The question here is at which pressure the mean nearest-neighbour distance of Al2Cu (I4/mcm) reaches 2.4793 Å, within 0.0020 Å, and calculations with EAM in LAMMPS are used to answer it. Runs are possible at no settings other than 0, 3, 6 and 9 GPa, so the question can be answered only to within the spacing of this set.

We begin at 0 GPa, where the calculation gives 2.5254 Å.

It is known that pressure usually brings the atoms closer together. With the current value too high, this fixes the side on which the search must continue, and the run with 6 GPa returned 2.4929 Å.

A straight line through the last two runs reaches the target at about 8.5 GPa. The nearest available setting is 9 GPa, which gives 2.4787 Å.

This lies within the tolerance, and the search ends here.